Selecting among crystals that contain selenium by maximum zone-centre phonon frequency without LO shift

We seek, among 10 crystals that contain selenium, a crystal whose maximum zone-centre phonon frequency without LO shift equals 313.70 cm⁻¹ to within 2.00 cm⁻¹, calculating the maximum zone-centre phonon frequency without LO shift of each candidate in turn with LAMMPS using Stillinger-Weber.

The following table records the mean atomic mass, already known for every candidate.

| candidate | structure | mean atomic mass (u) |
|---|---|---|
| Zn5HgTeSe5 | P3m1 | 87.50 |
| CdHg6Te4Se3 | R3m | 147.38 |
| ZnCdSe2 | P3m1 | 83.93 |
| Zn2Cd2TeSe3 | Pmm2 | 90.01 |
| Zn3Te2Se | Cmc2_1 | 88.39 |
| ZnCd3Se4 | P2_1 | 89.81 |
| Zn4CdTe4Se | Imm2 | 96.33 |
| Cd6Te3SeS2 | P31m | 100.03 |
| Zn2Cd3Se2S3 | R3m | 72.21 |
| Cd4Se3S | P3m1 | 89.83 |

The choice of candidates was guided by earlier results for crystals that contain selenium, in which a higher mean atomic mass is mostly accompanied by a lower maximum zone-centre phonon frequency without LO shift.

Zn5HgTeSe5 is taken as the first candidate and yields 326.55 cm⁻¹. Because the last value is too high, Zn2Cd2TeSe3 is chosen next for its higher mean atomic mass of 90.01 u, yielding 308.23 cm⁻¹. Too low a result leads next to Zn3Te2Se, whose mean atomic mass of 88.39 u is lower, and the calculation gives 312.50 cm⁻¹. This value matches the target of 313.70 cm⁻¹ within the tolerance, so this crystal is the one sought.